The task is to identify which of 11 crystals of space group Imm2 that contain sulfur has a volume per atom of 25.5 Å³, within 0.2 Å³. The volume per atom is calculated for one candidate at a time with Stillinger-Weber in LAMMPS. For all candidates, the mean atomic mass is available in advance, as given in the following table.

```json
[
  {"candidate": "Zn3SeS2", "mean atomic mass (u)": 56.54},
  {"candidate": "Cd3SeS2", "mean atomic mass (u)": 80.05},
  {"candidate": "Hg7Se6S", "mean atomic mass (u)": 136.43},
  {"candidate": "Cd3HgTe3S", "mean atomic mass (u)": 119.08},
  {"candidate": "ZnCd2TeS2", "mean atomic mass (u)": 80.32},
  {"candidate": "CdHg2S3", "mean atomic mass (u)": 101.63},
  {"candidate": "ZnCd2Hg2S5", "mean atomic mass (u)": 85.17},
  {"candidate": "Hg7SeS6", "mean atomic mass (u)": 119.68},
  {"candidate": "Cd3TeSeS", "mean atomic mass (u)": 95.98},
  {"candidate": "Hg3SeS2", "mean atomic mass (u)": 124.14},
  {"candidate": "Cd5TeSe2S2", "mean atomic mass (u)": 91.17}
]
```

For crystals of space group Imm2 that contain sulfur, earlier results indicate that the volume per atom is mostly larger where the mean atomic mass is higher. This trend is used to select the next candidate. The search begins with Hg7Se6S. Its volume per atom is calculated as 27.7 Å³. The result lies above the target, so Hg7SeS6 is taken next because of its lower mean atomic mass of 119.68 u. It gives 25.5 Å³. The crystal sought has thus been found after two runs.